Calculations with MACE-MPA-0 in MACE are used to find the share of Sn replaced by Al that brings the distance to the site's neighbours of Sn (I4_1/amd) to 2.970 Å, within 0.002 Å. Calculations are available only at the following settings: 0, 3.12, 6.25 and 12.5 %.

The run at 0 % comes first and gives 3.125 Å. A value that is too high at an extreme setting leaves one direction open. The search moves to 3.12 %, which gives 2.974 Å. Moving further in the same direction, the run at 6.25 % gives 2.970 Å. With 2.970 Å at 6.25 %, the target of 2.970 Å is met after three runs.